Calculations with MACE-MPA-0 in MACE were performed for one candidate at a time, to identify which of 14 crystals that contain scandium has a longitudinal speed of sound of 6.1 km/s within 0.2 km/s.

The mean atomic mass of each candidate, known beforehand, is listed below.

```
candidate       structure  mean atomic mass (u)
YSc5N6               Pmmm                    33
ScAlGa2N4            Cmmm                    33
Y3Sc2AlN6            C2/m                    39
ScInFeS4             Imma                    49
LuSc3S4             Pm-3m                    55
ScIn3          Cu3Au type                    97
ScAl2InSe6             R3                    69
ScZn2Al3O8             Cm                    27
ScGaO3                 R3                    33
ScPdRu               Imma                    84
ScCo5              P6/mmm                    57
ScAl3In2N6           P3m1                    37
Ba2Sc4ZrNbO12          Pm                    42
YSc2InN4            I-4m2                    44
```

Earlier results for crystals that contain scandium show that those with a higher mean atomic mass mostly have a lower longitudinal speed of sound. This trend guided the choice of candidates. The first candidate is ScIn3, with a longitudinal speed of sound of 3.6 km/s. This is below the target, so a crystal with a lower mean atomic mass was chosen next: ScAl2InSe6, whose mean atomic mass is 69 u. It gives 4.3 km/s. The result is too low. The next candidate, YSc2InN4, has a lower mean atomic mass (44 u) and gives 7.8 km/s. The result is too high. The next candidate, ScCo5, has a higher mean atomic mass (57 u) and gives 6.0 km/s. With this result within the tolerance, the search is complete. It required four runs.